I need the share of Sb replaced by As at which InSb (zinc blende) has a density of 5.567 g/cm³, with a tolerance of 0.004 g/cm³. To find it I ran WC calculations in SIESTA at several settings. For this check, calculations are possible at 0, 25, 50, 75 and 100 % only, and I cannot add intermediate settings.

My first setting was 100 %, which gives 5.480 g/cm³. I began at one end of the available settings. The value was too low, so the only settings left to try were on one side, and I continued with 75 %. It gave 5.518 g/cm³. From the last two runs, a linear estimate points to about 43 %, so I chose 50 % as the nearest available setting. It gives 5.547 g/cm³. The straight line through the last two results meets the target at about 33 %. At 25 %, the closest setting, the result is 5.566 g/cm³. This meets the target: at 25 % the result is 5.566 g/cm³. The search took four runs.

The table below lists every run described above, in the order I made them.

```
share replaced (%)  density (g/cm³)
100                           5.480
75                            5.518
50                            5.547
25                            5.566
```